A search among crystals of space group P2_1/c for a given bulk modulus

The aim of this search is to find which of 13 crystals of space group P2_1/c has a bulk modulus of 170.92 GPa, within 9.00 GPa. The bulk modulus is calculated for one candidate at a time with SevenNet-0 in SevenNet.

Earlier calculations give the following values of the formation energy for the candidates.

```
candidate   formation energy (eV/atom)
TiNbO4                         -2.6217
LuScAl2S6                      -1.3903
NiPdGe2                        -0.3494
MgGeN2                         -0.5610
TaNbO4                         -2.5553
NbAlO4                         -2.6004
MgPdTe4                        -0.4342
Rb2BaSrBr6                     -2.1348
ScTaO4                         -3.2286
Al9Ru2                         -0.4400
Rb2SrCaBr6                     -2.0948
HfZn2SiO6                      -2.3280
La2ScInO6                      -3.0654
```

The choice among the candidates draws on earlier results for crystals of space group P2_1/c, in which those with a higher formation energy mostly have a lower bulk modulus.

The search started from Rb2SrCaBr6, for which the calculated bulk modulus is 15.85 GPa.

The result lies below the target. Accordingly, ScTaO4 was selected, whose formation energy of -3.2286 eV/atom is lower. Its calculation yielded 165.55 GPa.

This identifies the crystal sought, and no further candidates need to be examined.